The question is at which biaxial strain in the (001) plane the mean nearest-neighbour distance of Mg3ZnO4 (I4/mmm) reaches 2.058 Å, within 0.002 Å. I answered it with PBEsol calculations in Quantum ESPRESSO. Only 0, +1.2, +2.4 and +3.6 % are available as settings for the runs.

The first run is at 0 % and gives 2.101 Å. The opening run was at the limit of the settings and gave too high a value. All other settings are therefore on the same side, and +1.2 % came next. It returned 2.090 Å.

The change was in the right direction but fell short, so I continued to +2.4 %, which gives 2.074 Å. The straight line through the two most recent points crosses the target at about +3.6 %. Running at +3.6 %, the nearest option, gives 2.059 Å. With this result inside the tolerance, the search is complete after four runs.

Here are all the runs described above, in the order they were made:

```
strain (%)  mean nearest-neighbour distance (Å)
0                                         2.101
1.2                                       2.090
2.4                                       2.074
3.6                                       2.059
```